# Tuning the lattice parameter a of ZrTiPb2O6 (Pmm2) by means of the pressure

The aim here is to find the pressure at which ZrTiPb2O6 (Pmm2) has a lattice parameter a of 3.991 Å, within 0.004 Å, using PET-OMat-S calculations in UPET. No intermediate settings are available, as runs are limited to 0, 5, 10 and 15 GPa.

At 0 GPa, the initial run yields 4.033 Å.

At this point the result is too high. It is known that pressure usually shortens the lattice parameters, so the search moves to 10 GPa, obtaining 3.989 Å. That is within the tolerance of the target value, and no further runs are needed.